## Silicon-doped crystals: selection by substitution energy

The aim is to find which of 9 silicon-doped crystals has a substitution energy of -1.99 eV, within 0.20 eV. The substitution energy is calculated with PBEsol in the unnamed plane-wave code, one candidate at a time. Values of the change in volume per atom for the candidates are known from earlier calculations and are collected below.

```
candidate    crystal structure                      defect  change in volume (%)
Ca2NCl                    R-3m  Si-doped, cell of 28 atoms                  5.72
GaIn3O6                     R3  Si-doped, cell of 40 atoms                 -1.44
Al2Ga2SbAs3               Amm2  Si-doped, cell of 48 atoms                  0.16
AlBN2                   Pmc2_1  Si-doped, cell of 64 atoms                  1.40
Mn3Al10               P6_3/mmc  Si-doped, cell of 26 atoms                 -0.40
ScZnAlO4                   R3m  Si-doped, cell of 28 atoms                  0.41
AlRu                 CsCl type  Si-doped, cell of 32 atoms                 -0.54
Al3GaO6                     Cm  Si-doped, cell of 30 atoms                  0.86
BaCu4As2                  R-3m  Si-doped, cell of 28 atoms                 -0.18
```

Earlier results for silicon-doped crystals indicate that the change in volume per atom and the substitution energy mostly rise together. Candidates with a larger change in volume per atom are therefore expected to have a higher substitution energy. For the first candidate, Si-doped ScZnAlO4, the calculated substitution energy is 2.94 eV. Since the result is above the target, a crystal with a smaller change in volume per atom is chosen next. This is Si-doped GaIn3O6, whose change in volume per atom is -1.44 %, and its result is -1.85 eV. After two runs, Si-doped GaIn3O6 is found to meet the target, with a calculated value of -1.85 eV.